Searching among crystals that contain platinum for a given density

Here the question is which crystal among 10 crystals that contain platinum reaches a density of 16.8 g/cm³, within 0.4 g/cm³. We calculate the density candidate by candidate with r2SCAN+rVV10 in the unnamed plane-wave code. We can use the mean atomic mass, which is already known for all candidates, and which the table below lists.

```
candidate	structure	mean atomic mass (u)
PtSn2Se3S3	Cm	85.07
TiPt	CsCl type	121.47
LiPt8	I4/mmm	174.18
NiPt2Se6	R-3	102.52
ZrPtGe2	P4/nmm	107.89
Al3Pt2	P-3m1	94.22
Co3PtSi4	R3	60.53
Pt4SeS3O4	P3m1	84.96
Co2PtRuSi8	Pmmm	53.22
K2PtC2	P-3m1	59.46
```

The choice of candidates is guided by earlier results for crystals that contain platinum, in which a higher mean atomic mass mostly comes with a higher density.

As a first candidate we take Co3PtSi4, which gives 8.8 g/cm³. Because the value is below the target, we look for a higher mean atomic mass and take TiPt (121.47 u). Its result is 12.9 g/cm³. That falls short of the target, so we move to LiPt8, which has a higher mean atomic mass of 174.18 u. The calculation gives 19.7 g/cm³. After three runs, the search ends without a match. Judging by the results so far and the rule that guided the search, the crystal we want should have a mean atomic mass between 121.47 u and 174.18 u, yet none of the untried candidates falls in that range. The closest result was that of LiPt8, at 19.7 g/cm³.